The question addressed is at which strain along [100] under uniaxial stress the density of Fe5Ni2Pt3 (P4/mmm) comes to 12.62 g/cm³, within 0.04 g/cm³. It is answered with PET-OMat-S calculations in UPET. Calculations can be carried out at -0.75, 0, +0.75 and +1.5 % and at no other settings.

At 0 %, a value of 12.79 g/cm³ is obtained in the first run. Because stretching a crystal usually lowers its density, and the value so far is too high, the search was moved to +0.75 %. A value of 12.73 g/cm³ was found.

A straight line through the last two runs reaches the target at about +2.13 %. The nearest available setting, +1.5 %, gives 12.55 g/cm³. Between the adjacent settings +0.75 % and +1.5 % the result passes 12.62 g/cm³, but neither run is within the tolerance. The search therefore ends with no setting found. 12.55 g/cm³, for +1.5 %, is the closest value, and a straight line between the two results reaches 12.62 g/cm³ at about +1.21 %.